We want the thickness of a film with (010) faces at which the work function of Ni2SiGe (P2_1/m) comes to 4.726 eV, give or take 0.002 eV. Calculations with LDA in SIESTA 5.4.2 should tell us. The geometries were taken as relaxed with PBEsol, a different method from the one used for these results. The settings available for runs are 5.1, 6.7, 8.4 and 10.1 Å, and only those.

We start at 5.1 Å and get 4.578 eV. Too low at the very first setting, which was already at the edge of the range. So the search can only continue on one side, and 6.7 Å is the next stop. It returns 4.699 eV. That moved toward the target but fell short, so we push on to 10.1 Å and get 4.726 eV. Done. At 10.1 Å the result is 4.726 eV, close enough to 4.726 eV, and it took three runs.

All of the runs mentioned so far are summarised below, in the sequence in which they were made.

```
thickness (Å),work function (eV)
5.1,4.578
6.7,4.699
10.1,4.726
```